Which biaxial strain in the (100) plane gives YC2 (I4/mmm) the mean nearest-neighbour distance we want?

The task is to find the biaxial strain in the (100) plane at which YC2 (I4/mmm) has a mean nearest-neighbour distance of 1.695 Å, within 0.002 Å, using PBE calculations in VASP 6.6.1. The search is confined to 0, +1, +2 and +3 %, as these are the only settings at which runs can be made.

At 0 %, the starting point, the result is 1.683 Å. The result so far is too low, and physics points the way: stretching a crystal usually moves its atoms apart. Moving accordingly to +1 % gives 1.694 Å. That meets the target within the tolerance, so no further runs are needed.